Among 9 crystals that contain titanium, one with a formation energy of -0.5385 eV/atom, within 0.0900 eV/atom, is sought. The formation energy is calculated for one candidate after another with PBE in CP2K.

Earlier calculations give the following values of the volume per atom for the candidates.

```
candidate   structure  volume per atom (Å³)
TiIrO4         P2_1/c                 9.884
TiSi        rock salt                16.460
PbTiO3            R3m                13.021
ZrTiO4           Pnc2                11.675
TiRuPb2O6        I4/m                12.644
TiCoNiSi2       I-4m2                12.876
TiPbN2           R-3m                13.445
TiTaSi2          Pmmm                15.214
LaTiAlSnO6      F-43m                11.709
```

Among crystals that contain titanium, a higher formation energy is mostly seen where the volume per atom is larger, according to earlier results. This guides the selection. TiIrO4 is calculated first and yields -1.7230 eV/atom. The result falls short of the target, and a candidate with a larger volume per atom is therefore chosen, namely ZrTiO4 (11.675 Å³). It yields -3.2001 eV/atom. The value obtained for ZrTiO4 does not follow the expected tendency and moves away from the target. The volume per atom alone is thus not decisive, and the search proceeds. As the value is too low, TiSi is calculated next, its volume per atom being larger at 16.460 Å³. The result is -0.4562 eV/atom. This crystal matches the target of -0.5385 eV/atom, and the search is stopped.